## Screening crystals that contain zinc for a target formation energy

Out of 10 crystals that contain zinc, we want the one with a formation energy of −1.366 eV/atom, within 0.060 eV/atom. Calculations use SevenNet-0 in SevenNet and treat one candidate at a time.

The mean nearest-neighbour distance of every candidate is already known from previous calculations. The values are collected here:

```
candidate,mean nearest-neighbour distance (Å)
Zn4P2S (P4/mmm),2.4851
ZnSiP2 (I-42d),2.2973
ScZn3 (P6_3/mmc),2.7732
Mg6ZnO7 (R-3m),2.1278
MgZn5O6 (P3m1),2.0001
Zn3Cu (P6_3/mmc),2.6465
MgZnSe2 (R3m),2.5109
MgZnIn4N4F4 (F-43m),2.0701
Zn2CdCuO4 (Pm),2.0126
MgZn2SnO4 (P-42m),2.0625
```

Among crystals that contain zinc, a larger mean nearest-neighbour distance has so far mostly gone with a higher formation energy. This guides the choice of the next candidate.

Starting with ScZn3, we find a formation energy of −0.314 eV/atom.

The value exceeds the target. Next is ZnSiP2, with a smaller mean nearest-neighbour distance, namely 2.2973 Å. The calculation gives −0.324 eV/atom.

The value exceeds the target, so MgZn5O6, with a smaller mean nearest-neighbour distance of 2.0001 Å, comes next and gives −1.673 eV/atom.

From the last two results, a linear estimate gives a mean nearest-neighbour distance of about 2.0677 Å. Among the crystals not yet calculated, MgZnIn4N4F4 is closest with 2.0701 Å. Its result is −0.797 eV/atom.

The linear estimate through the last two points is a mean nearest-neighbour distance of about 2.0246 Å. We calculate Zn2CdCuO4, whose mean nearest-neighbour distance of 2.0126 Å is closest, and get −1.057 eV/atom.

At this point the search has to stop. We were aiming for −1.366 eV/atom, and the rule we followed, together with what the calculations gave, narrows the mean nearest-neighbour distance to between 2.0001 Å and 2.0126 Å. No untried candidate sits in that interval. Of all five runs, the one for MgZn5O6 came nearest, at −1.673 eV/atom.